For SnSiO4 (Cmmm), the aim is a maximum zone-centre phonon frequency without LO shift of 852.49 cm⁻¹, within 4.00 cm⁻¹. The question is what biaxial strain in the (010) plane gets there, and PBEsol calculations in VASP answer it. Runs are possible at -1.5, -0.75, 0, +0.75 and +1.5 %, and at no other settings.

Starting at 0 %, the calculation gives 826.21 cm⁻¹. With the value too low and no direction yet known, the next calculation goes to +1.5 %. It returns 799.93 cm⁻¹.

A linear estimate puts the target at about -1.50 %. With -1.5 % as the closest available setting, the calculation returns 864.19 cm⁻¹. Drawing a straight line through the last two results points to roughly -0.95 %. The closest setting on offer, -0.75 %, yields 843.65 cm⁻¹. No available setting hits the target. Between the neighbouring settings -1.5 % and -0.75 %, the results bracket 852.49 cm⁻¹ without either being close enough. Of the pair, -0.75 % comes nearest, at 843.65 cm⁻¹. Drawing a straight line between the two results suggests the target would be met at about -1.07 %.